Question: at what shear strain between [1-100] and [11-20] does the mean nearest-neighbour distance of ZrHfSe4 (P-3m1) reach 2.6712 Å, within 0.0007 Å? I answered this with PBE+D3(BJ) calculations in VASP. There are no runs outside 0, +1.2, +2.4 and +3.6 %, so intermediate settings cannot be checked.

The initial calculation at 0 % gives 2.6761 Å.

Result of the first run is too high, and it was taken at the outermost setting. The search therefore continues on the only side left, with +2.4 %, giving 2.6667 Å.

A straight line through the last two runs hits the target at about +1.3 %. The nearest available setting is +1.2 %, which gives 2.6713 Å.

That is close enough to 2.6712 Å to be within the tolerance, so no further runs are needed.